# Tuning the volume per atom of Al2SbP (P-4m2) by strain along [001] under uniaxial stress

At what strain along [001] under uniaxial stress is the volume per atom of Al2SbP (P-4m2) equal to 24.20 Å³, within 0.01 Å³? We answer with LDA runs in VASP 6.6.1. Runs are possible only at -0.75, 0, +0.75 and +1.5 %.

The first run, at -0.75 %, gives 24.09 Å³.

The value is too low. We know that stretching a crystal usually gives it more volume, so +0.75 % is the setting to try, and it yields 24.21 Å³.

Close enough to 24.20 Å³, within the tolerance. Done.